Target: a density of states near the Fermi level of 0.61 states/eV per atom, give or take 0.04 states/eV per atom. Candidates: 14 crystals of three elements. Method: RPBE in the unnamed code, one crystal per run.

The mean atomic mass is known for all candidates. Here it is:

```
candidate          mean atomic mass (u)
Ir4SiGe (P-6m2)                     145
CuAg2Mo2 (I4mm)                      94
CuRh2Mo2 (I4mm)                      92
CrCo2Si (Heusler)                    49
ZrTiH2 (Pmmm)                        35
Ni2Ir3Ru (P3m1)                     133
V2CN (R-3m)                          32
Ni2CuIr3 (P3m1)                     126
Al2CuMo2 (I4mm)                      62
HfMoN2 (P-6m2)                       76
Ti2CN (R-3m)                         30
Ni2AgIr3 (P3m1)                     134
TiAlCu2 (P4/mmm)                     50
NiPt2Ru (P4/mmm)                    137
```

Among crystals of three elements, a higher mean atomic mass has mostly gone with a higher density of states near the Fermi level in earlier results, so the search uses that.

1. We start with TiAlCu2, which gives 0.90 states/eV per atom.
2. Too high. So next a crystal with a lower mean atomic mass: Ti2CN, whose mean atomic mass is 30 u. It gives 0.34 states/eV per atom.
3. Linear estimate from the last two results: a mean atomic mass of about 40 u. The closest remaining candidate is ZrTiH2 (35 u). Result: 0.60 states/eV per atom.

That settles it. This crystal is the one looked for.